Which of the crystals that contain carbon had the wanted electronic permittivity

The goal was to find, among 9 crystals that contain carbon, a crystal with an electronic permittivity of 4.6, give or take 0.1. Candidates were calculated one by one with r2SCAN+D3(BJ) in the unnamed code. The calculations started from structures that had already been relaxed with r2SCAN. Below are the candidates together with their band gap, as found in earlier calculations.

| candidate | structure | band gap (eV) |
|---|---|---|
| La4C4SO3 | Cm | 2.859 |
| NaLiC2 | Imm2 | 3.797 |
| LiC | Immm | 3.755 |
| La4C4S3O | Cm | 2.281 |
| LaCS | C2/m | 2.008 |
| NaC | Immm | 3.788 |
| LaCO | C2/m | 3.390 |
| La2C2SO | Cm | 2.467 |
| SiC | R3m | 2.388 |

For crystals that contain carbon, earlier results suggested that a larger band gap usually meant a lower electronic permittivity, so the search followed that lead.

First came NaC, and its electronic permittivity turned out to be 2.5. With the result too low, the next pick was La4C4SO3, whose band gap was smaller at 2.859 eV. It gave 4.6. That was close enough to 4.6, so this crystal was the one the search had been looking for. It took two runs.